## Adjusting the density of CdS (zinc blende) by varying the share of S replaced by Te

Our question concerns CdS (zinc blende): for which share of S replaced by Te is its density equal to 5.33 g/cm³, within a tolerance of 0.04 g/cm³? We answer it by calculation, using SIESTA 5.4.2 with PBE. The available settings are limited to 0, 25, 50 and 75 %, and the answer must be sought among these.

To begin with, we try 0 %, and the result is 4.58 g/cm³.
With the first run at an end of the range and its result too low, the remaining candidates lie on one side. 25 % is run next and gives 4.89 g/cm³.
A straight line through the last two results reaches the target at about 60 %. The nearest available setting is 50 %, which gives 5.15 g/cm³.
A linear estimate from the last two runs places the target near 67 %. The closest setting we can use is 75 %, and there the result is 5.33 g/cm³.
Since this value is close enough to the target of 5.33 g/cm³, the search is complete. It took four runs.